Calculations with PBEsol in SIESTA, done for one candidate at a time, are used to find which of 12 crystals that contain cobalt has a formation energy of -0.66 eV/atom, within 0.04 eV/atom.

The following table lists the known mean atomic mass of every candidate.

```
candidate    structure  mean atomic mass (u)
Fe6CoPd           Amm2                 62.55
CoPt7            Fm-3m                178.06
Fe2Co3Ni3         P4mm                 58.07
Co3Ni3As4P2         Cm                 59.54
CoNiO2            R-3m                 37.41
CoCu2SnTe4          C2                101.89
CoNiPt2Ge4          Pm                 99.79
GaCo4Ge3            R3                 65.42
Mg2ZnCoO4         P4mm                 29.61
NbCo2NiSi2      Pmn2_1                 54.27
ZrCoNi5Si6        Cmm2                 47.09
MnCo2Ge        Heusler                 61.36
```

Since earlier results for crystals that contain cobalt show a higher formation energy mostly where the mean atomic mass is higher, the candidates are chosen with this in mind.

Starting with Co3Ni3As4P2, the calculation gives -0.36 eV/atom. Too high. Moving to a lower mean atomic mass, the next choice is CoNiO2 (37.41 u), which yields -0.95 eV/atom. From a linear estimate through the last two results, the target lies near a mean atomic mass of 48.29 u. The closest remaining candidate is ZrCoNi5Si6, at 47.09 u, which gives -0.67 eV/atom. This is the crystal that was looked for, and the search ends here.